# Searching among crystals that contain arsenic for a set value of minimum direct gap

The goal is to find, among 14 crystals that contain arsenic, a crystal with a minimum direct gap of 1.0 eV. A deviation of 0.1 eV is accepted. The minimum direct gap of each candidate is computed separately with HSE06+D3(BJ) in VASP. Structural relaxation was done separately, using r2SCAN. For every candidate, the mean atomic mass is known in advance. It is listed below.

| candidate | structure | mean atomic mass (u) |
|---|---|---|
| InAs | wurtzite | 94.9 |
| Ga4As3P | P-43m | 66.8 |
| Al3In2As3P2 | R3m | 59.7 |
| Al5InSb5As | Cm | 77.8 |
| NaZnAs | half-Heusler | 54.4 |
| Ga2InAsP2 | Cm | 65.2 |
| GaIn2Sb2As | Imm2 | 103.0 |
| Ga2InSb2As | Cm | 95.5 |
| Al2GaAs2P | P3m1 | 50.8 |
| Ga3In2As4P | R3m | 76.9 |
| Al4As3P | P-43m | 45.5 |
| AlGa2SbAs2 | Pm | 73.0 |
| CdGeAs2 | I-42d | 83.7 |
| GaIn5As6 | P3m1 | 91.1 |

Earlier results for crystals that contain arsenic show that those with a higher mean atomic mass mostly have a smaller minimum direct gap. This trend guides the choice of candidates.

The calculation for Ga4As3P comes first. It yields 1.8 eV.

The value is above the target. The next candidate needs a higher mean atomic mass. CdGeAs2 has 83.7 u and gives 0.5 eV.

From a linear estimate through the last two points, the target lies at a mean atomic mass of about 77.2 u. Ga3In2As4P, at 76.9 u, comes closest and returns 0.8 eV.

The target is estimated at a mean atomic mass of about 72.4 u by a straight line through the last two points, and AlGa2SbAs2, with 73.0 u, is the closest remaining choice. It gives 1.0 eV.

This crystal meets the requirement. The search ends after four runs.